### Choosing the pressure for a set change in volume per atom in Sc2Ge2O7 (C2/m)

The task is to find the pressure at which Sc2Ge2O7 (C2/m) has a change in volume per atom of -6.36 %, within 0.30 %. The calculations use LDA in SIESTA 5.4.2. Results can be obtained at 3, 6, 9 and 12 GPa only.

At 6 GPa, the first calculation gives -4.24 %. The result lies above the target. The direction is not yet known from a single run. A second run at 12 GPa gives -8.57 %. Joined by a straight line, the last two runs reach the target at about 8.9 GPa. So the next run is at 9 GPa, the nearest setting available. It gives -6.42 %. This meets the target of -6.36 %. The search took three runs.